## Reaching a set lattice parameter b in CuScO2 (R-3m) by varying the share of Sc replaced by Y

I looked for the share of Sc replaced by Y at which the lattice parameter b of CuScO2 (R-3m) hits 3.2286 Å (tolerance 0.0200 Å), using HSE06 in the unnamed code. Runs are only available at 0, 33.3, 66.7 and 100 %.

A first run at 100 % gives 3.5266 Å. The value from the first run, at the edge of the available settings, is too high. That leaves one direction only, and 66.7 % gives 3.4246 Å. Drawing a straight line through the last two results gives about 3 %. At 0 %, the closest setting, the result is 3.2228 Å. Close enough to 3.2286 Å, so that ends the search after three runs.